## Which of the crystals that contain niobium has the wanted formation energy

Here we search 13 crystals that contain niobium for a formation energy of -0.85 eV/atom, allowing 0.10 eV/atom. The calculations use r2SCAN in VASP and treat one candidate at a time.

From earlier calculations, the mean nearest-neighbour distance of each candidate is already known. The values are listed below.

| candidate | structure | mean nearest-neighbour distance (Å) |
|---|---|---|
| TaNbMo2P4 | Pmm2 | 2.4857 |
| Nb3Al2W3 | Pmm2 | 2.5915 |
| HfNb5N6 | C2/m | 2.1835 |
| SrNb2PbO6 | I-42m | 2.1658 |
| Sr3TaNb2O9 | P-3m1 | 2.1734 |
| NbCo2 | cubic Laves | 2.4940 |
| TaNbW2As8 | Cm | 2.5790 |
| TaNbW2Si6Ge2 | Pc | 2.6383 |
| TaNbC2 | Cm | 2.2236 |
| NbMoSi4 | Cmme | 2.6298 |
| TaNbN2 | Pmm2 | 2.2202 |
| K2NbSbO6 | Pmm2 | 2.1242 |
| Nb2Cd3As4 | P-43m | 2.5838 |

Earlier results for crystals that contain niobium show that those with a larger mean nearest-neighbour distance mostly have a higher formation energy. We use this to guide the choice of candidates.

We begin with TaNbW2As8, which gives -0.32 eV/atom.

The result is above the target. We therefore choose a candidate with a smaller mean nearest-neighbour distance, namely TaNbMo2P4 at 2.4857 Å, and obtain -0.87 eV/atom.

This is close enough to the target, so we have found the crystal in question.